At which strain along [0001] under uniaxial stress does the volume per atom of Si3Ge7 (R3m) come to 23.21 Å³, within 0.05 Å³? We answer this with PBE calculations in GPAW 26.7.0. Runs are available at 0, +1.5, +3 and +4.5 % and at no other setting.

Our first run uses 0 % and returns 22.81 Å³. It is known that stretching a crystal usually gives it more volume. As the present result is too low, the search continues with +1.5 % and finds 23.05 Å³. A straight line through the two latest points meets the target near +2.5 %. At +3 %, the closest available setting, we obtain 23.31 Å³. No available setting meets the tolerance. The neighbouring settings +1.5 % and +3 % bracket the target of 23.21 Å³, yet both miss it. Of the two, +3 % comes closest at 23.31 Å³. Linear interpolation places the target at about +2.4 %.

The next table gives each run from the description above in its original order.

| strain (%) | volume per atom (Å³) |
|---|---|
| 0 | 22.81 |
| 1.5 | 23.05 |
| 3 | 23.31 |